Surface energy of Si5GeC2 (Cm) as a function of thickness of a film with (010) faces

We want the thickness of a film with (010) faces at which Si5GeC2 (Cm) has a surface energy of 0.931 J/m², give or take 0.005 J/m². I used PBE in VASP to find it. Any run would have to use one of 3.5, 7.1, 10.6 and 14.2 Å.

Starting at 14.2 Å, I got 0.828 J/m².

My first run sat at the very end of the available settings. Its value came out too low. So the search can only move in one direction. I ran 7.1 Å next. The result is 0.885 J/m².

The direction was right, the distance too short. The next run, at 3.5 Å, gives 0.933 J/m².

That is within the tolerance, so the search stops here.